We want the share of Ti replaced by Hf at which the lattice parameter a of TiC (rock salt) reaches 4.289 Å, within 0.020 Å, and we find it with PBEsol calculations in VASP. We can only run calculations at 0, 25, 50, 75 and 100 %, so those are the settings we have to work with.

The first run, at 75 %, gives 4.541 Å. We need a lower value but can't tell the direction from one run, so we check 50 %. It gives 4.469 Å. We're heading the right way and need to go further, so we run 0 % and get 4.295 Å. That is within the tolerance, so we stop here after three runs.